### The mean nearest-neighbour distance of SnC (P6_3mc) as a function of strain along [0001] under uniaxial stress

The goal is a mean nearest-neighbour distance of 2.2027 Å for SnC (P6_3mc), within 0.0006 Å. We vary the strain along [0001] under uniaxial stress and calculate with PBE in the unnamed code. Calculations are available only at -1.2, 0, +1.2 and +2.4 %.

We start at +1.2 %. This gives 2.2044 Å. The value so far is too high. Since stretching a crystal usually moves its atoms apart, the next run uses 0 %. It gives 2.2012 Å. Results for 0 % and +1.2 % enclose the target of 2.2027 Å. These settings are neighbours, and both miss the tolerance. The best result is 2.2012 Å, for 0 %. Interpolating linearly gives an estimate of about +0.6 %.